**Search among crystals of space group P6_3/mmc that contain carbon for a target volume per atom**

I looked for a crystal among 10 crystals of space group P6_3/mmc that contain carbon with a volume per atom of 18.088 Å³, within 0.200 Å³, calculating the volume per atom for one candidate at a time with LAK in VASP.

For all candidates, the mean atomic mass is known beforehand. The values are listed below.

| candidate | mean atomic mass (u) |
|---|---|
| V2InC | 57.2 |
| Ta2InC | 122.2 |
| Ti3GeC2 | 40.0 |
| Nb2PC | 57.2 |
| NbC | 52.5 |
| Cr2AlC | 35.7 |
| TiNb2AlC2 | 47.4 |
| C | 12.0 |
| VC | 31.5 |
| Hf2InC | 121.0 |

Earlier results for crystals of space group P6_3/mmc that contain carbon show that those with a higher mean atomic mass mostly have a larger volume per atom. I used this to guide the choice of the next candidate.

For the first candidate, VC, the calculation gives 10.787 Å³. The value is below the target. Moving to a higher mean atomic mass, I calculated Hf2InC, whose mean atomic mass is 121.0 u, and found 18.105 Å³. With this result, the crystal meets the target value 18.088 Å³, and no further candidates were needed.